Question: what biaxial strain in the (001) plane gives Sb4As3I3 (C2/m) a strain normal to the plane of -2.267 %, within 0.200 %? The runs below use PBE+D3(BJ) as implemented in VASP 6.6.1. I can run calculations only at the following settings: -2, -1, +1 and +2 %.

The first run, at -2 %, gives 2.628 %. The value so far is too high. Since a crystal that is stretched in a plane usually gets thinner across it, I moved to +1 %, which gives -1.190 %. A straight line through the last two runs reaches the target at about +1.8 %. The nearest available setting is +2 %, which gives -2.325 %. This meets the target within the tolerance, which ends the search after three runs.